For Mo4SeS7 (P3m1), the biaxial strain in the (0001) plane was sought at which the effective hole mass equalled 1.111 mₑ to within 0.008 mₑ. The effective hole mass was calculated with PBE+D3(BJ) using VASP 6.6.1. No settings other than -1.5, -1, -0.5 and 0 % could be used for the runs.

The search began at 0 %, where the result was 0.943 mₑ.

Since the first run already lay at an end of the range and fell below the target, the remaining choices lay on a single side. The search moved to -0.5 %, where the result was 0.998 mₑ.

A linear estimate put the target at approximately -1.53 %. The closest setting that could be used was -1.5 %, where the result was 1.111 mₑ.

As this was within the tolerance, the search stopped at that point.